Searching among crystals of space group P4_2/mcm for a given density

Worked exercise: from a list of 9 crystals of space group P4_2/mcm, identify one with a density of 3.581 g/cm³, give or take 0.100 g/cm³. The calculations use PBEsol in VASP 6.6.1 and are done one by one. The known mean atomic masses of the candidates are these.

```
candidate    mean atomic mass (u)
Cs2TiAg2S4                     73
KBiF6                          45
Cs2TiAg2Te4                   116
Sc2O3                          28
Bi2O3                          93
ScAl2BiO6                      40
Sb2O3                          58
As2O3                          40
P2O3                           22
```

Previous results for crystals of space group P4_2/mcm suggest that a higher mean atomic mass generally accompanies a higher density. The choice of candidate is guided by this.

The first candidate is Bi2O3, whose density comes out at 9.251 g/cm³. That is too high, so we turn to a crystal with a lower mean atomic mass: P2O3, whose mean atomic mass is 22 u. It gives 3.400 g/cm³. Drawing a straight line through the two most recent results, we expect the target near a mean atomic mass of 24 u. The closest remaining candidate is Sc2O3, at 28 u, which yields 3.541 g/cm³. With this result we have found the crystal sought, and the search ends.